## Biaxial strain in the (001) plane as a handle on the density of Pt3Sn (Cu3Au type)

So, for Pt3Sn (Cu3Au type), we're looking for the biaxial strain in the (001) plane where the density comes out at 17.66 g/cm³, within 0.02 g/cm³. Each run is an r2SCAN calculation in the unnamed code. The runs available to us cover -1, 0, +1 and +2 %, and nothing in between.

The first run, at 0 %, gives 17.92 g/cm³.

Here is the reasoning. The value is too high, and stretching a crystal usually lowers its density. Following that, we pick +2 % and get 17.67 g/cm³.

That is within the tolerance, so we stop.